### Target change in volume per atom in sodium-doped crystals

We search 15 sodium-doped crystals for a change in volume per atom of 2.6 %, within 0.1 %. One candidate is calculated at a time, with PET-OMat-S in UPET.

Below is the distance to the site's neighbours for each candidate. These values come from earlier calculations.

```
candidate    crystal structure                                                               defect  mean distance to neighbours (Å)
HfTiN                     Cmmm                                           Na-doped, cell of 24 atoms                            2.312
Pb3TeSe2                  C2/m                                           Na-doped, cell of 30 atoms                            3.147
CaPbH4                  Pmn2_1                                           Na-doped, cell of 24 atoms                            2.615
CaO                     I4/mmm    Na-doped, +3% biaxial strain in the (001) plane, cell of 32 atoms                            2.554
BiFeO3                     R3c                                           Na-doped, cell of 40 atoms                            2.323
SrMgF4                  Cmc2_1                                           Na-doped, cell of 24 atoms                            2.246
BaSi2                     Pnma                                           Na-doped, cell of 24 atoms                            2.969
CsKPtBr3Cl3                R3m                                           Na-doped, cell of 36 atoms                            3.821
SrAl4                   I4/mmm                                           Na-doped, cell of 25 atoms                            3.485
ZrV2                  I4_1/amd  Na-doped, +2.4% biaxial strain in the (001) plane, cell of 24 atoms                            3.212
MoP                    WC type                                           Na-doped, cell of 36 atoms                            2.551
CaCd2P2                  P-3m1                                           Na-doped, cell of 30 atoms                            3.050
LiTi2O4                 spinel                                           Na-doped, cell of 28 atoms                            2.136
Mg3SbAs                   Pmm2                                           Na-doped, cell of 30 atoms                            3.073
MgFe2SnO6                   R3                                           Na-doped, cell of 40 atoms                            2.288
```

In earlier results for sodium-doped crystals, the distance to the site's neighbours and the change in volume per atom mostly move in opposite directions. A larger distance to the site's neighbours points to a smaller change in volume per atom. This guides the search. We start with Na-doped Pb3TeSe2. It gives −1.0 %. This is too low. So a crystal with a smaller distance to the site's neighbours is next: Na-doped LiTi2O4, with 2.136 Å. It gives 2.6 %. The search is complete. This is the crystal it was looking for.